Using PBE in CP2K 2026.2, we look for the pressure at which YB2 (P6/mmm) reaches a lattice parameter c of 3.807 Å, allowing 0.004 Å either way. Runs can only be done at the following settings: 0, 4, 8 and 12 GPa.

Starting at 0 GPa, we get 3.863 Å. Given that pressure usually shortens the lattice parameters, and with the last value too high, the search moves on to 4 GPa. That run gives 3.834 Å. From a straight line through the last two points, the target should be at roughly 7.7 GPa. At 8 GPa, the nearest setting, we get 3.808 Å. This falls inside the tolerance, so the search is finished.